In this example, the question is which of 11 crystals of three elements has a maximum zone-centre phonon frequency without LO shift of 186 cm⁻¹, within 20 cm⁻¹. We calculate the maximum zone-centre phonon frequency without LO shift for one candidate at a time, using PBEsol in the unnamed code. Earlier calculations give the volume per atom of each candidate, listed in the table below.

| candidate | volume per atom (Å³) |
|---|---|
| TiNbC (P3m1) | 13.21 |
| Ba5Br8Cl2 (P4/n) | 33.77 |
| Ca2In2O5 (C2/c) | 13.56 |
| Si3Sn2Pb3 (P3m1) | 27.66 |
| InSbS4 (Cmmm) | 23.40 |
| Ga3As2P (I-4m2) | 21.77 |
| Hg6SeS5 (P-4m2) | 25.92 |
| GaInSb2 (R3m) | 31.57 |
| LiGaSe2 (I-42d) | 23.00 |
| Al2BN3 (P3m1) | 8.99 |
| In2CO (R-3m) | 13.43 |

Among crystals of three elements, those with a larger volume per atom have mostly shown a lower maximum zone-centre phonon frequency without LO shift in earlier results. That rule guides the choice here.

As a first try, Hg6SeS5 gives 266 cm⁻¹. Because the result is too high, we choose Si3Sn2Pb3, whose volume per atom of 27.66 Å³ is larger. Its result is 513 cm⁻¹. Here Si3Sn2Pb3 breaks the rule of thumb, since its result lies further from the target. This shows that volume per atom is not everything, so we keep searching. Because the result is too high, we choose Ba5Br8Cl2, whose volume per atom of 33.77 Å³ is larger. Its result is 183 cm⁻¹. Here we have found the crystal we wanted, after three runs.